At which biaxial strain in the (0001) plane does the density of KMgNiIO6 (P312) reach 3.681 g/cm³, within 0.010 g/cm³? I answer this with CHGNet 0.3.0+D3(BJ) calculations in the chgnet package. Available settings: 0, +1.2, +2.4 and +3.6 %. Calculations at other settings are not possible.

Starting at +1.2 %, I get 3.748 g/cm³. The value so far is too high. Since stretching a crystal usually lowers its density, I moved to +2.4 %, which gives 3.677 g/cm³.

The value is close enough to 3.681 g/cm³, so I end the search after two runs. Exactly 3.681 g/cm³ would lie at roughly +2.33 %, interpolating between runs.